**Search over biaxial strain in the (010) plane for a set mean nearest-neighbour distance in SiGe (Cm)**

Question: which biaxial strain in the (010) plane brings the mean nearest-neighbour distance of SiGe (Cm) to 2.374 Å, within 0.002 Å? Method: r2SCAN in VASP. Calculations can be run at -1.6, -0.8, 0, +0.8 and +1.6 % and at no other settings.

The first calculation is done at 0 %. It gives 2.381 Å. The last result was too high. The choice of the next setting follows from the fact that stretching a crystal usually moves its atoms apart. That setting is -1.6 %. It yields 2.357 Å.

A straight line through the last two runs reaches the target at about -0.47 %. The nearest available setting is -0.8 %. It gives 2.369 Å. -0.8 % and 0 % are neighbouring settings. The target of 2.374 Å lies between their results. Neither result is within the tolerance. The closer one is -0.8 %, with 2.369 Å. A straight line between the two results reaches 2.374 Å at about -0.47 %.